For WMoC (Pca2_1), the task is to find the strain along [001] under uniaxial stress at which the density comes to 12.949 g/cm³, give or take 0.009 g/cm³. The runs were done with r2SCAN in VASP 6.6.1. Since the calculations can only be done at -1.6, -0.8, 0, +0.8 and +1.6 %, the question really comes down to which of these settings gets closest.

Starting at -1.6 %, the value is 13.037 g/cm³.

The current result is too high, and stretching a crystal usually lowers its density. Putting those two together, the next setting to try was 0 %. It gave 12.952 g/cm³.

That is close enough to 12.949 g/cm³, so no further runs were needed.